Question: which of these 12 crystals that contain iron reaches a minimum direct gap of 1.904 eV, within 0.080 eV? I answer it by calculating candidates one by one with G0W0@PBE in VASP 6.6.1. All structures were first relaxed with PBEsol, and I used them as they were. The mean atomic mass of each candidate is already known and listed below.

```
candidate,mean atomic mass (u)
Fe3RuC4 (R3),39.58
BaMgFeH6 (F-43m),24.84
CaMgFeH6 (F-43m),14.03
Mg2FeH6 (Fm-3m),12.28
VFeSb (half-Heusler),76.18
MgZnFeH6 (F-43m),16.84
BaCaFeH6 (F-43m),26.59
Mg3FeS8 (R-3),32.10
SrMgFeH6 (F-43m),19.31
TaFeSb (half-Heusler),119.52
BaCdFeH6 (F-43m),34.63
FeTeSe (Pmn2_1),87.47
```

In earlier results for crystals that contain iron, the minimum direct gap is mostly smaller when the mean atomic mass is higher. This tells me which candidate to try. I start with FeTeSe, whose minimum direct gap comes out as 0.787 eV. Since that falls short, I pick Fe3RuC4, with the lower mean atomic mass of 39.58 u. Its result is 0.590 eV. With Fe3RuC4 I went further from the target, contrary to the rule of thumb. The mean atomic mass alone does not decide the matter, and I go on. Since that falls short, I pick Mg2FeH6, with the lower mean atomic mass of 12.28 u. Its result is 2.949 eV. I draw a straight line through the last two results. It meets the target at a mean atomic mass near 24.37 u, so I take BaMgFeH6, with 24.84 u, and get 2.160 eV. A linear estimate from the last two results gives a mean atomic mass of about 28.92 u. The closest remaining candidate is BaCaFeH6 (26.59 u), which yields 2.304 eV. Contrary to the rule of thumb, BaCaFeH6 brings me further from the target. I note that the mean atomic mass is not all that counts and carry on. To bring the value down I need a higher mean atomic mass, so I calculate BaCdFeH6 (34.63 u) and find 1.869 eV. This crystal is the answer, and I need no further candidates.